## Volume per atom of MgWN2 (P6_3/mmc) as a function of share of Mg replaced by Zn

PET-OMAD-S calculations with UPET locate the share of Mg replaced by Zn giving MgWN2 (P6_3/mmc) a volume per atom of 9.76 Å³ (tolerance 0.01 Å³). Calculations are available only at 0, 25, 50, 75 and 100 %.

At 0 %, the result is 9.64 Å³. An end setting was tried first, and its result fell below the target. Settings on one side are left, so 50 % is run next, yielding 9.73 Å³. The linear estimate is about 67 %. Its nearest available setting, 75 %, returns 9.76 Å³. With 9.76 Å³, the run at 75 % meets the target. The search took three runs.

All runs described above are listed below in the order performed.

```
share replaced (%),volume per atom (Å³)
0,9.64
50,9.73
75,9.76
```